A target Debye temperature among crystals of the Cu3Au type

Here we search among 8 crystals of the Cu3Au type for one with a Debye temperature of 373.9 K, within 6.0 K. Each candidate is calculated in turn with PBEsol in GPAW 26.7.0.

For every candidate we already know the mean atomic mass, given in the following table.

\begin{tabular}{lr}
\hline
candidate & mean atomic mass (u) \\
\hline
Li3As & 23.94 \\
TaZn3 & 94.27 \\
LaGe3 & 89.20 \\
ZrCd3 & 107.11 \\
LaPb3 & 190.13 \\
Al3Co & 34.97 \\
Fe3Ag & 68.85 \\
LaSn3 & 123.76 \\
\hline
\end{tabular}

Among crystals of the Cu3Au type, a higher mean atomic mass has mostly gone together with a lower Debye temperature in earlier results. This helps us decide which candidate to try.

The first candidate is Al3Co, and its Debye temperature comes out as 552.9 K. The result is above the target, so we pick a crystal with a higher mean atomic mass. LaSn3, at 123.76 u, gives 229.9 K. A straight line through the last two results puts the target at a mean atomic mass of about 84.18 u. Of the candidates left, LaGe3 comes nearest (89.20 u), and it gives 306.0 K. Going by a linear estimate through the last two results, the target lies at a mean atomic mass near 58.36 u. Among the remaining crystals, Fe3Ag is closest with 68.85 u, and it gives 376.1 K. So this is the crystal in question, and no further candidates need to be checked.